**Determination of the strain along [010] under uniaxial stress at which HfMo2N3 (C2/m) attains a prescribed uniaxial stress**

For HfMo2N3 (C2/m), the strain along [010] under uniaxial stress is sought at which a uniaxial stress of 2.7 GPa is obtained, with a tolerance of 0.5 GPa. All runs were carried out with PET-OMat-S in UPET. Runs are possible at -1.6, -0.8, +0.8 and +1.6 % only, and no other settings were considered.

The search is started at +1.6 %, which yields 5.3 GPa. It is known that more stretching needs more tensile stress. With the value so far too high, -0.8 % was therefore calculated next, giving -2.8 GPa. The straight line through the two latest values crosses the target at roughly +0.83 %. Accordingly, +0.8 % is chosen as the nearest available setting, and 2.6 GPa is obtained. This is within the tolerance of the target, 2.7 GPa, and the search was ended after three runs.